The aim here is to find the pressure that gives LaYSc2O6 (Pm) a band gap of 3.731 eV within 0.004 eV. All calculations were done with SCAN in VASP 6.6.1. Prior to these calculations, the crystal structures were relaxed with PBE. Only 0, 1.5, 3 and 4.5 GPa can be used as settings.

At 0 GPa, the first calculation yields 3.713 eV.

The value from the first run, taken at an end of the range, was too low. The settings left to try all lie on the same side of it. Of these, 1.5 GPa is next, with a result of 3.729 eV.

The value is within the tolerance, so the search was complete after two runs.